### Which of the crystals that contain cadmium meets a target band gap

Here we search 14 crystals that contain cadmium for a band gap of 1.59 eV, to within 0.06 eV. Each candidate is calculated in turn with r2SCAN+rVV10, using VASP.

The table below shows each candidate's formation energy, as found in earlier calculations.

| candidate | formation energy (eV/atom) |
|---|---|
| CdGeO2 (P4mm) | -1.009 |
| CdCl2 (P-4m2) | -1.281 |
| CdS (wurtzite) | -0.814 |
| CdGeO2 (P4/nmm) | -0.944 |
| CdSnO2 (P4/nmm) | -1.183 |
| CdGeSe (P3m1) | -0.049 |
| K4CdP2 (R-3m) | -0.448 |
| Cd4Te3S (Cm) | -0.553 |
| MgCdSn2O4 (P4mm) | -1.609 |
| Cd3Te2Se (P-3m1) | -0.456 |
| CdPbSe2 (Cm) | -0.517 |
| CdGeSe2 (P-6m2) | -0.164 |
| LiCdAs (half-Heusler) | -0.569 |
| CdSnTe2 (P4mm) | -0.067 |

In earlier results for crystals that contain cadmium, a smaller band gap mostly came with a higher formation energy, so the formation energy serves as a guide. For the first candidate, Cd4Te3S, the calculated band gap is 0.80 eV. Below target. Next is CdGeO2 (P4/nmm), chosen for its lower formation energy (-0.944 eV/atom), and it gives 1.57 eV. This crystal fits the target, and the search ends here.